For MgPb2TeSe2 (P-3m1), the strain along [0001] under uniaxial stress is sought at which the minimum direct gap equals 0.76 eV to within 0.01 eV. The runs use PBEsol in VASP. Calculations can be done at 0, +0.8, +1.6 and +2.4 % and at no other setting.

The first value, obtained at 0 %, is 0.73 eV. A value that is too low at the outermost setting leaves a single direction open. The search therefore continues with +0.8 % and obtains 0.76 eV. That meets the target: at +0.8 % the value is 0.76 eV, after two runs.